Calculations with r2SCAN in VASP 6.6.1 are used, one candidate at a time, to find which of 12 crystals with the half-Heusler structure that contain silicon reaches a minimum optical phonon frequency of 290.5 cm⁻¹, allowing 4.0 cm⁻¹. Earlier calculations have already provided the mean nearest-neighbour distance of every candidate, summarised in the table that follows.

```
candidate	mean nearest-neighbour distance (Å)
PdPtSi	2.465
TiNiSi	2.400
HfPtSi	2.625
PtMoSi	2.552
IrMoSi	2.525
MnPtSi	2.523
CoWSi	2.390
PdMoSi	2.556
NiMoSi	2.415
NbCoSi	2.423
NiRuSi	2.369
HfPdSi	2.611
```

Within crystals with the half-Heusler structure that contain silicon, previous results suggest that a larger mean nearest-neighbour distance usually comes with a lower minimum optical phonon frequency, so the mean nearest-neighbour distance serves as a guide.

1. First to be calculated is IrMoSi, which comes out at 246.0 cm⁻¹.
2. As the result is too low, the search moves to a smaller mean nearest-neighbour distance and takes NbCoSi (2.423 Å), which comes out at 290.0 cm⁻¹.

This meets the target of 290.5 cm⁻¹ within the tolerance, so this crystal is the match, after two runs.